Candidates are taken from 15 crystals that contain silver and calculated one by one with SIESTA 5.4.2 at the AM05 level, until one has a maximum zone-centre phonon frequency without LO shift within 7.00 cm⁻¹ of 182.27 cm⁻¹. Earlier calculations give the following mean nearest-neighbour distance for each candidate.

<table>
<tr><th>candidate</th><th>structure</th><th>mean nearest-neighbour distance (Å)</th></tr>
<tr><td>CuAgCl2</td><td>P3m1</td><td>2.376</td></tr>
<tr><td>LaAg5</td><td>P6/mmm</td><td>2.868</td></tr>
<tr><td>LaAgSO</td><td>P4/nmm</td><td>2.514</td></tr>
<tr><td>SrZrAg2Sn2</td><td>R3m</td><td>2.810</td></tr>
<tr><td>In2Ag</td><td>antifluorite</td><td>2.853</td></tr>
<tr><td>Hf2Ag</td><td>I4/mmm</td><td>2.964</td></tr>
<tr><td>CaAg5</td><td>P6/mmm</td><td>2.856</td></tr>
<tr><td>NaAgHgTe2</td><td>P-4m2</td><td>2.873</td></tr>
<tr><td>InCd2AgSe4</td><td>I-42m</td><td>2.629</td></tr>
<tr><td>Ag5Sn</td><td>R32</td><td>2.897</td></tr>
<tr><td>Al2NiAg</td><td>Heusler</td><td>2.615</td></tr>
<tr><td>NiCu2Ag</td><td>P4/mmm</td><td>2.573</td></tr>
<tr><td>AgMo</td><td>P4/mmm</td><td>2.645</td></tr>
<tr><td>AgBr</td><td>rock salt</td><td>2.865</td></tr>
<tr><td>LiAg7</td><td>Fm-3m</td><td>2.861</td></tr>
</table>

For crystals that contain silver, earlier results indicate that the maximum zone-centre phonon frequency without LO shift is mostly lower where the mean nearest-neighbour distance is larger. Candidates are selected accordingly.

1. The search starts with LaAg5, which gives 219.16 cm⁻¹.
2. This is too high, so a crystal with a larger mean nearest-neighbour distance is next: Hf2Ag, with 2.964 Å. It gives 162.54 cm⁻¹.
3. Linear estimate from the last two results: mean nearest-neighbour distance ≈ 2.931 Å. Nearest remaining candidate: Ag5Sn (2.897 Å), result 179.52 cm⁻¹.

This is the crystal being searched for, and the search ends.